Which of 14 films with (100) faces has a work function of 5.0 eV, within 0.1 eV? We calculate the work function one candidate at a time with PBEsol in GPAW 26.7.0.

Earlier calculations provide the mean nearest-neighbour distance of each candidate, listed below.

| candidate | crystal structure | film | mean nearest-neighbour distance (Å) |
|---|---|---|---|
| NiSi(100) | Pmmn | 8.9 Å | 2.3042 |
| PdPtSiGe(100) | Pmn2_1 | 5.4 Å | 2.4092 |
| Ti2Mo3(100) | – | 13 Å, Ti at the surface | 2.5787 |
| TiMoSi2Ge2(100) | C2 | 4.2 Å | 2.5566 |
| Ta2AsP(100) | Imm2 | 8.4 Å | 2.4857 |
| TiSi(100) | Cmmm | 3.6 Å | 2.6759 |
| CeRu2Si2(100) | I4/mmm | 4.2 Å | 2.4009 |
| ScCo2Si2(100) | I4/mmm | 5.6 Å | 2.3278 |
| NiCu5(100) | C2/m | 8.2 Å | 2.4776 |
| LaFeGe3(100) | I4mm | 4.3 Å | 2.5538 |
| Hf4ZnAu(100) | C2/m | 17.0 Å | 2.8744 |
| TiMoSi2(100) | P2_1/m | 9.7 Å | 2.5008 |
| CoNiSi4(100) | P4/nmm | 5.6 Å | 2.2937 |
| CoIrGe2(100) | P2_1 | 14.2 Å | 2.3804 |

Earlier results for films with (100) faces show that those with a larger mean nearest-neighbour distance mostly have a smaller work function, and this guides the choice.

The first candidate is LaFeGe3(100), and its work function comes out at 4.1 eV. We are below the target and move to a smaller mean nearest-neighbour distance: CoNiSi4(100), at 2.2937 Å, yields 5.0 eV. This crystal meets the criterion, and the search closes.